### Finding the strain along [111] under uniaxial stress that gives HfN (rock salt) a chosen density

We searched for the strain along [111] under uniaxial stress that gave HfN (rock salt) a density of 13.765 g/cm³, within 0.010 g/cm³. The calculations used HSE06 in the unnamed plane-wave code. The available settings were -1.2, 0, +1.2 and +2.4 %. No others could be used.

The search began at 0 %, which gave 13.838 g/cm³. Stretching a crystal usually lowers its density. The value so far was too high, so this fixed the side to search. We ran +2.4 % and obtained 13.709 g/cm³. A linear estimate put the target at about +1.4 %. The next run used +1.2 %, the nearest setting. Result: 13.771 g/cm³. That fell within the tolerance. No further run was needed.